# Selection of a crystal with a chosen Drude plasma energy from crystals of the CsCl type

Among 14 crystals of the CsCl type, one is sought whose Drude plasma energy equals 4.14 eV to within 0.20 eV. Candidates are calculated one by one with PBE in FLEUR. Relaxation of the structures was done separately, with PBEsol, before the present calculations. Earlier calculations provide the following Fermi velocity for the candidates.

| candidate | mean Fermi velocity (×10⁵ m/s) |
|---|---|
| GaCo | 2.61 |
| NbMo | 8.59 |
| TaNb | 5.43 |
| CaHg | 7.88 |
| WSi | 4.74 |
| ScAg | 4.44 |
| VRu | 3.09 |
| TaMo | 8.09 |
| ZnAu | 14.58 |
| YZn | 2.89 |
| CaTl | 9.06 |
| GaNi | 7.32 |
| LuAu | 7.19 |
| ZrOs | 9.44 |

For crystals of the CsCl type, earlier results indicate that the Drude plasma energy is mostly higher where the Fermi velocity is higher. This serves as a guide.

1. The first candidate is ZnAu. Its Drude plasma energy comes out as 9.49 eV.
2. A value above the target calls for a lower Fermi velocity. The choice is WSi, whose Fermi velocity is 4.74 ×10⁵ m/s, and its result is 8.13 eV.
3. This is too high, so a crystal with a lower Fermi velocity is next: GaCo, with 2.61 ×10⁵ m/s. It gives 4.23 eV.

This crystal fulfils the condition. The search ends after three runs.